**Locating, among crystals of two elements, a crystal of given mean nearest-neighbour distance**

Which of 10 crystals of two elements reaches a mean nearest-neighbour distance of 2.38 Å, within 0.03 Å? To answer this, I computed the mean nearest-neighbour distance of one candidate at a time with SevenNet-l3i5 in SevenNet. The following table lists the mean atomic mass, already known for every candidate.

<table>
<tr><th>candidate</th><th>structure</th><th>mean atomic mass (u)</th></tr>
<tr><td>GeO2</td><td>P4_32_12</td><td>34.9</td></tr>
<tr><td>Ge3P4</td><td>I-43d</td><td>48.8</td></tr>
<tr><td>CrNi3</td><td>P-6m2</td><td>57.0</td></tr>
<tr><td>GdSb</td><td>rock salt</td><td>139.5</td></tr>
<tr><td>TiS2</td><td>rutile</td><td>37.3</td></tr>
<tr><td>Fe2Ni</td><td>I4/mmm</td><td>56.8</td></tr>
<tr><td>CuPt</td><td>P4/mmm</td><td>129.3</td></tr>
<tr><td>MgAl2</td><td>CdI2 type</td><td>26.1</td></tr>
<tr><td>NdSb</td><td>rock salt</td><td>133.0</td></tr>
<tr><td>NdCd</td><td>CsCl type</td><td>128.3</td></tr>
</table>

Within crystals of two elements, earlier calculations show that the mean nearest-neighbour distance mostly rises together with the mean atomic mass, such that a higher mean atomic mass means a larger mean nearest-neighbour distance. The search followed this trend.

The first candidate was GdSb, for which I obtained a mean nearest-neighbour distance of 3.14 Å. The result lies above the target, which calls for a lower mean atomic mass. I took CrNi3, at 57.0 u, and its calculation gave 2.49 Å. A straight line through the last two results puts the target at a mean atomic mass of about 43.0 u. Of the remaining candidates, TiS2 comes closest, at 37.3 u, and it gave 2.38 Å. This agrees with 2.38 Å within the tolerance, so no further candidates needed to be examined.